For TaW4Mo3 (Cmmm), the strain along [010] under uniaxial stress is changed until the density is 15.256 g/cm³, within 0.009 g/cm³. All runs are done with PET-OMat-S in UPET. Only the values -1, 0, +1 and +2 % can be sampled in the calculations.

A first run at 0 % yields 15.382 g/cm³. The last value was too high. It is known that stretching a crystal usually lowers its density. This points to +1 % as the next setting. The run gave 15.322 g/cm³.

A linear estimate from the last two runs puts the target near +2.1 %. The closest setting is +2 %. It gives 15.260 g/cm³. This is within the tolerance of the target. The search ends here.